Our target is a volume per atom of 14.44 Å³, within 0.20 Å³, among 12 crystals that contain niobium. Candidates are calculated one at a time with MACE-MPA-0 in MACE 0.3.16.

The mean atomic mass is already known for every candidate and is listed below.

\begin{tabular}{lrr}
\hline
candidate & structure & mean atomic mass (u) \\
\hline
TiNbVN3 & P3m1 & 39 \\
TaNbRu2 & P4/mmm & 119 \\
Sr2NbInO6 & Fm-3m & 48 \\
NbWSiC & Pmm2 & 79 \\
ZrTa8Nb & P-1 & 163 \\
ZrNb2Pb3O9 & P4mm & 70 \\
ScNb2AlO8 & C222 & 32 \\
TaNbN2 & Pmma & 75 \\
TiNbCo4 & R-3m & 63 \\
TaNbSi2 & R-3m & 83 \\
NaNbO3 & R-3 & 33 \\
LaTi2NbO7 & Cmcm & 40 \\
\hline
\end{tabular}

In earlier results for crystals that contain niobium, candidates with a higher mean atomic mass mostly also had a larger volume per atom, so we let the mean atomic mass steer the search.

The search starts with TaNbRu2, which gives 16.23 Å³. Since the value is too high, the next candidate should have a lower mean atomic mass. We chose TaNbSi2, with 83 u, and found 16.46 Å³. Contrary to the rule of thumb, TaNbSi2 takes us further from the target. The mean atomic mass evidently does not decide everything, and the search goes on. Being above the target, this calls for a candidate with a lower mean atomic mass. Sr2NbInO6, at 48 u, gives 14.22 Å³. Being below the target, this calls for a candidate with a higher mean atomic mass. ZrNb2Pb3O9, at 70 u, gives 14.44 Å³. The result falls within the tolerance, so this is the crystal the search was after.